This section describes a search over 9 crystals of the CsCl type that contain copper. The target is a shear modulus of 12.7 GPa, with a tolerance of 2.0 GPa, and each shear modulus is computed with PET-OMAD-S in UPET, one candidate at a time.

We start from results that are already available. Earlier calculations give the following values of volume per atom for the candidates.

| candidate | volume per atom (Å³) |
|---|---|
| CuIr | 12.66 |
| BeCu | 9.47 |
| ScCu | 16.53 |
| YCu | 20.07 |
| TiCu | 13.99 |
| CuPd | 12.98 |
| LaCu | 22.89 |
| ZnCu | 12.31 |
| HfCu | 16.35 |

In crystals of the CsCl type that contain copper, as earlier results show, the shear modulus mostly decreases as the volume per atom becomes larger. This served as our guide in the search.

Our first candidate, HfCu, gives a shear modulus of 31.7 GPa. Too high, so we move to a larger volume per atom. The candidate YCu has 20.07 Å³ and gives 33.7 GPa. With YCu the value went the wrong way, contrary to the rule of thumb. This shows that the volume per atom alone does not decide the result, and the search goes on. To bring the value down, we take LaCu, which has a larger volume per atom (22.89 Å³). This gives 14.0 GPa. Since this crystal meets the target, we stop here.